Among 11 crystals of space group Cmc2_1 that contain nitrogen, one with a lattice parameter c of 5.41 Å within 0.05 Å is sought. SevenNet-l3i5 calculations in SevenNet treat one candidate at a time. Each candidate with its known mean atomic mass:

```
candidate  mean atomic mass (u)
InB2N3                     29.7
Ge2N2O                     37.9
Si2N2O                     20.0
B2SbN3                     30.9
LaTaN2F2                   64.3
AlIn2N3                    49.8
AlB2N3                     15.1
Ti2N2O                     27.9
ScB2N3                     18.1
Ga2InN3                    49.4
Sc2AlN3                    26.5
```

In earlier results for crystals of space group Cmc2_1 that contain nitrogen, those whose mean atomic mass is higher mostly have a larger lattice parameter c. The selection follows this rule, restricted to crystals of space group Cmc2_1 that contain nitrogen.

1. A first calculation for Si2N2O yields 4.90 Å.
2. This is too low, so a crystal with a higher mean atomic mass is next: B2SbN3, with 30.9 u. It gives 4.20 Å.
3. Contrary to the rule of thumb, B2SbN3 moves the result away from the target, which shows that the mean atomic mass is not the only factor. The search continues. The next candidate, LaTaN2F2, has a higher mean atomic mass of 64.3 u and gives 6.32 Å.
4. Linear estimate: a mean atomic mass of about 50.0 u. The nearest remaining candidate, AlIn2N3 (49.8 u), gives 5.51 Å.
5. The last two results, joined by a straight line, point to a mean atomic mass of about 48.0 u. Of the remaining crystals, Ga2InN3 (49.4 u) is nearest, with 5.41 Å.

The value lies within the tolerance, so this crystal is the answer to the search.